To find the share of Ga replaced by In at which GaP (zinc blende) has an effective hole mass of 0.161 mₑ (within 0.004 mₑ), calculations were run with PBEsol using SIESTA. The data set contains runs for 0, 25, 50, 75 and 100 %, and for no other settings.

Starting at 100 %, the calculation gives 0.118 mₑ. The search started at one end of the available settings. That first value is too low, so the remaining candidates all lie on one side, and 50 % comes next. Its result is 0.163 mₑ. This meets the target of 0.161 mₑ within the tolerance. The search took two runs in total. If one interpolates between the runs, a value of exactly 0.161 mₑ corresponds to about 52.2 %.